The task is to find the biaxial strain in the (001) plane at which MgZnO2 (P4/mmm) has a band gap of 3.017 eV, within 0.020 eV. For this, calculations are made with HSE06@PBE in GPAW. Before these calculations, the crystal structures had been relaxed with PBE. It should be kept in mind that runs are possible at 0, +1, +2 and +3 % and at no other settings.

The search is started at 0 %, where 3.255 eV is obtained.
The first run was made at an end of the range, and the value obtained was too high. Only the settings on one side therefore remain, so +1 % is tried next. It gives 3.134 eV.
By a linear estimate through the last two points, about +2.0 % would be needed. The run is therefore made at +2 %, the nearest available setting, and gives 3.023 eV.
The target is therefore met within the tolerance, and the search ends here after three runs.